## The thickness of a film with (11-20) faces at which NaCoO2 (R-3m) reaches a desired work function

We look for the thickness of a film with (11-20) faces that brings the work function of NaCoO2 (R-3m) to 3.060 eV, within 0.008 eV, using revPBE calculations in SIESTA. A prior relaxation with PBE fixes the crystal structures used here. We can compute the crystal only at 4.4, 5.9, 7.3 and 8.8 Å.

We start at 5.9 Å and obtain 2.956 eV. That is too low, and one run does not show which way to go, so we try 8.8 Å. It gives 2.893 eV. Since the step worsened the result, the next run lies on the opposite side, at 4.4 Å. It gives 3.056 eV. This result lies close enough to the target of 3.060 eV, and the search ends after three runs.